## Finding the share of Mo replaced by Ta at which MoN (WC type) reaches a target volume per atom

Calculations with PBE in SIESTA 5.4.2 are used to determine the share of Mo replaced by Ta at which the volume per atom of MoN (WC type) equals 10.700 Å³, within a tolerance of 0.040 Å³. Each run must use one of the following settings: 0, 33.3, 66.7 and 100 %.

The first run, at 0 %, gives 10.233 Å³. An extreme setting was tried first. Its result falls short of the target, which leaves settings on one side only. Next: 33.3 %, with 10.489 Å³. The last two runs suggest, by a linear estimate, a setting of about 61 %. The closest one available is 66.7 %, and it yields 10.726 Å³. With this value the target of 10.700 Å³ is met within the tolerance, and the search is finished.